The aim is a crystal with a maximum zone-centre phonon frequency without LO shift of 237 cm⁻¹, within 20 cm⁻¹, chosen from 13 crystals that contain niobium. Candidates are calculated one by one with PET-OMAD-S in UPET 0.3.1.

The following table gives the mean atomic mass of the candidates, which is known beforehand.

```
candidate   structure  mean atomic mass (u)
ZrNbSiGe         Pmmm                 71.21
NbSnC2            R3m                 58.91
Nb3Zn4W3         Amm2                109.18
NbRuCN          P-6m2                 55.00
HfNbCN         P4/mmm                 74.35
TaNb2VO10          Pm                 41.26
Ba2YNbO6        Fm-3m                 55.25
Ta3Nb            Cmmm                158.94
HfNbSiC           R3m                 77.87
TaNbN          P4/nmm                 95.95
NbW6             C2/m                170.85
ZrTa2Nb2N5     I4/mmm                 70.90
TaNbSbAs         Imm2                117.63
```

Earlier results tell me that, for crystals that contain niobium, the maximum zone-centre phonon frequency without LO shift mostly goes down when the mean atomic mass goes up. This guides which candidate I try next.

I start with ZrNbSiGe, whose maximum zone-centre phonon frequency without LO shift comes out at 349 cm⁻¹.

Since the value lies above the target, I choose a crystal with a higher mean atomic mass. This is TaNbN (95.95 u), which gives 585 cm⁻¹.

This goes against the rule of thumb: TaNbN takes me further from the target. So the mean atomic mass is not the whole story, and I keep going. Since the value lies above the target, I choose a crystal with a higher mean atomic mass. This is NbW6 (170.85 u), which gives 233 cm⁻¹.

This is near enough to 237 cm⁻¹, and I take this crystal as the one sought.